Using LAMMPS 22 Jul 2025 with EAM, the search determines the strain along [100] under uniaxial stress at which the volume per atom of FeNiPdPt (P2/m) equals 13.01 Å³, within a tolerance of 0.01 Å³. Runs are possible only at the following settings: 0, +1.5, +3 and +4.5 %.

The first run, at 0 %, gives 12.84 Å³. The latest result is too low. The next setting is taken from the side indicated by the fact that stretching a crystal usually gives it more volume, so the search proceeds to +3 %, where the value is 12.95 Å³. The linear estimate from the last two runs is about +4.6 %. Taking the nearest available setting, +4.5 %, the calculation gives 13.01 Å³. Since the result falls inside the tolerance, the search is complete after three runs.